At which biaxial strain in its plane does the film height of ReWO6 (single layer) come to 6.229 Å, within 0.004 Å? This was determined from PET-OMAD-S calculations in UPET. Within this study, runs can be made at -1, -0.5, 0, +0.5 and +1 % and at no other setting.

We started at -1 %, which gives 6.313 Å.

0 % was tried next, because the first run, made at the end of the range of settings, gave a value that was too high and left candidates on one side only. It gave 6.263 Å.

Linear estimation from the last two results places the target near +0.68 %, so we ran +0.5 %, which yields 6.240 Å.

Because the previous step did not go far enough, the next run was at +1 %. It gives 6.219 Å.

The search ended without a match. Although the target of 6.229 Å falls between the results for +0.5 % and +1 %, which are adjacent settings, both lie outside the tolerance. Of the two, +1 % comes closest (6.219 Å). A straight line between them reaches the target at roughly +0.76 %.